# Search over strain along [001] under uniaxial stress for a prescribed minimum direct gap of Ge2Sn2Te3Se (Cm)

At which strain along [001] under uniaxial stress does the minimum direct gap of Ge2Sn2Te3Se (Cm) come to 0.642 eV within 0.007 eV? This was determined from a series of HSE06@PBE calculations performed with GPAW. The atomic positions and cell parameters used were those obtained from a previous PBE relaxation. Runs are available at -3, -2, -1 and 0 % and at no other settings.

The first run, at 0 %, gives 0.724 eV.

Since the first run was made at an extreme setting and the value obtained was too high, the remaining settings all lie on one side. Of these, −2 % is the next, and it gives 0.661 eV.

A linear estimate based on the last two points places the target near −2.6 %. We therefore ran at −3 %, the closest setting available, and obtained 0.625 eV.

No available setting meets the tolerance. The target, 0.642 eV, lies between the results for the neighbouring settings −3 % and −2 %, of which −3 % comes closer, at 0.625 eV. Interpolating linearly between them places the target at approximately −2.5 %.